At what thickness of a film with (001) faces does the band gap of Li4PH (I4_1/a) come to 1.83 eV, within 0.01 eV? This is settled by calculations with VASP 6.6.1 using r2SCAN. In practice this question can only be addressed at 6, 9, 12.1 and 15.1 Å, since these are the only settings at which runs are possible.

The search begins at 12.1 Å, where the result is 1.70 eV.

The result falls short of the target, but one run alone does not reveal which way to move, so a further calculation at 15.1 Å follows and gives 1.69 eV.

As the previous step moved away from the target, the search turns to the opposite side, at 9 Å, where the result is 1.83 eV.

This value is within the tolerance of the target, so no further runs were needed, and the search was complete after three runs.

All of the runs mentioned in this section appear in the table below, listed in the order they were performed.

| thickness (Å) | band gap (eV) |
|---|---|
| 12.1 | 1.70 |
| 15.1 | 1.69 |
| 9 | 1.83 |